Crystals of four elements with a given transverse speed of sound

This entry searches 11 crystals of four elements for a transverse speed of sound of 1.2 km/s within 0.1 km/s. Each candidate is calculated in turn with MACE-MPA-0 in MACE 0.3.16.

The table lists the volume per atom of every candidate, taken from earlier calculations.

```
candidate            volume per atom (Å³)
LaInTeO (R3m)                       27.05
ZrNbNi4Si4 (Cmmm)                   13.28
AlRuBi2O6 (P4/mmm)                  11.82
ZnBePb2As4 (I-42m)                  25.45
Ti2NbSi4Ge2 (C222)                  14.78
Bi2SbTe2S (P-3m1)                   30.11
BaMgC2O6 (R-3m)                     12.77
GaCd2AgS4 (I-42m)                   24.28
La2Al4Ag3Pd3 (Amm2)                 19.67
MnCo4W3P4 (Pm)                      11.76
ZrHf2TiO2 (C2/m)                    14.92
```

The candidates are crystals of four elements. Earlier results for crystals of four elements indicate that a larger volume per atom mostly comes with a lower transverse speed of sound, and this guides which candidate is tried.

The first candidate is AlRuBi2O6, with a transverse speed of sound of 2.3 km/s. This is too high, so a crystal with a larger volume per atom is next: La2Al4Ag3Pd3, with 19.67 Å³. It gives 2.3 km/s. Too high: the search moves to a larger volume per atom, choosing LaInTeO (27.05 Å³). The result is 1.8 km/s. The result exceeds the target. Next is Bi2SbTe2S, whose volume per atom is larger at 30.11 Å³, and it gives 1.2 km/s. This crystal is the one that was looked for. No further candidates are checked.